The density of CdBr2 (R-3m) depends on the strain along [11-20] under uniaxial stress. The aim is a value of 5.098 g/cm³, within 0.004 g/cm³. The runs use PET-OMat-S+D3(BJ) in UPET. Calculations are available only at 0, +1.5, +3 and +4.5 %.

Run 1 is at 0 % and gives 5.155 g/cm³.

A result that is too high calls for a change of setting. The change is chosen because stretching a crystal usually lowers its density. +3 % is taken next. It yields 5.096 g/cm³.

This is within the tolerance. The search ends here.